### WSnO5 (Pm): finding the pressure that gives a chosen change in volume per atom

We seek the pressure at which the change in volume per atom of WSnO5 (Pm) comes to -4.674 %, within 0.400 %. Each run is a calculation with PBE in VASP 6.6.1. Runs are possible at 4, 8, 12 and 16 GPa and at no other setting.

Starting at 8 GPa, we obtain -7.730 %. The value falls short of the target. To learn the direction, we try 12 GPa, which gives -10.276 %. A straight line through the last two runs reaches the target at about 3.2 GPa. The nearest available setting is 4 GPa, and it gives -4.416 %. With this result the target is met within the tolerance. In total the search took three runs.